### Finding the pressure that gives MgAl2C2 (P-3m1) a chosen minimum optical phonon frequency

The question is this. At what pressure does the minimum optical phonon frequency of MgAl2C2 (P-3m1) reach 257 cm⁻¹, within 2 cm⁻¹? We answer it with PBEsol calculations in VASP 6.6.1. Calculations can be run at 0, 2, 4 and 8 GPa, and at no other setting.

The first run is at 0 GPa. It gives 221 cm⁻¹. The first setting was the outermost one available. Its value was too low. So the remaining choices all lie on one side. We try 4 GPa next and obtain 239 cm⁻¹. A straight line through the last two runs reaches the target at about 8.0 GPa. The nearest setting available is 8 GPa. It gives 256 cm⁻¹. That lies within the tolerance. The search is complete after three runs.